To find where the band gap of LuTa3O9 (P2_1/m) equals 5.46 eV within 0.01 eV, we vary the biaxial strain in the (100) plane and calculate each setting with HSE06@PBE in GPAW. All crystal structures are relaxed beforehand with r2SCAN. We compute this quantity only at -2.25, -1.5, -0.75 and 0 %.

Starting at -0.75 %, we obtain a value of 5.41 eV. This is too low, and a single run does not show which way to go, so we add a second run at -2.25 %, which gives 5.49 eV.

The straight line through the two most recent points crosses the target at roughly -1.69 %. Running at -1.5 %, as close as the settings allow, gives 5.47 eV. With this value inside the tolerance around the target of 5.46 eV, the search concludes.

The complete set of runs, in the order we ran them, is as follows.

\begin{tabular}{lr}
\hline
strain (\%) & band gap (eV) \\
\hline
-0.75 & 5.41 \\
-2.25 & 5.49 \\
-1.5 & 5.47 \\
\hline
\end{tabular}